Selecting among sheets that contain selenium by electron affinity

Among 11 sheets that contain selenium, one is sought whose electron affinity is 4.9 eV, within 0.1 eV. Each candidate is calculated in turn, using LDA in GPAW. These calculations start from structures relaxed with PBEsol. Earlier calculations give the band gap for every candidate. They are listed below.

| candidate | band gap (eV) |
|---|---|
| PtSnSe4 | 0.7 |
| SiSnSe2S2 | 0.5 |
| ZrHf4Se10 | 0.3 |
| BiSb3Te4SeS | 0.6 |
| BiSb3Te4Se2 | 0.6 |
| WMoSe4 | 1.5 |
| MoSe2 | 1.6 |
| Zr2SeS3 | 0.6 |
| W3MoSe8 | 1.6 |
| BiSb3Se6 | 0.5 |
| GeSnSb4Se8 | 0.3 |

Earlier work on sheets that contain selenium gives a rule. A larger band gap mostly means a smaller electron affinity. The search follows this rule. The search begins with W3MoSe8, which gives 3.8 eV. This is too low. So the next candidate should have a smaller band gap. It is PtSnSe4, with a band gap of 0.7 eV. It gives 4.9 eV. The value is close enough to 4.9 eV. This crystal is therefore the answer.